**VWSe2S2 (P3m1): adjusting biaxial strain in the (0001) plane to reach a prescribed maximum atomic spin moment**

The question addressed is which biaxial strain in the (0001) plane brings the maximum atomic spin moment of VWSe2S2 (P3m1) to 0.433 μB, within 0.010 μB. Answers are obtained from LDA calculations carried out in GPAW 26.7.0. Prior to these calculations, all structures were relaxed with PBE+D3(BJ). Within this study, a crystal can be evaluated at 0, +1, +2 and +3 % only.

A first calculation is made at 0 % and returns 0.342 μB. The initial calculation was made at an extreme setting and produced a value below the target. This leaves only settings on one side, and the search proceeds to +2 %, for which the result is 0.505 μB. A linear estimate from the two latest runs gives approximately +1.1 %. The nearest available setting is +1 %, where the result is 0.436 μB. This is within the tolerance around the target, and no further runs are needed. The search required three runs in total.